Calculations with HSE06@PBE in GPAW 26.7.0 serve to locate the biaxial strain in the (0001) plane at which ZnCO3 (R-3c) reaches a minimum direct gap of 6.75 eV, within 0.01 eV. Relaxation of the crystal structures had been done beforehand with PBEsol. Runs are possible at 0, +0.5, +1 and +1.5 % only, so the answer has to be one of these settings.

A first run is made at 0 % and gives 6.84 eV. Starting at the edge of the range produced a result that was too high. The search therefore continues on the one remaining side with +1 %, for which the calculation gives 6.81 eV. The last step went the right way but not far enough, so the next run is at +1.5 %, further on. It gives 6.75 eV. Here the target of 6.75 eV is met within the tolerance, after three runs in total.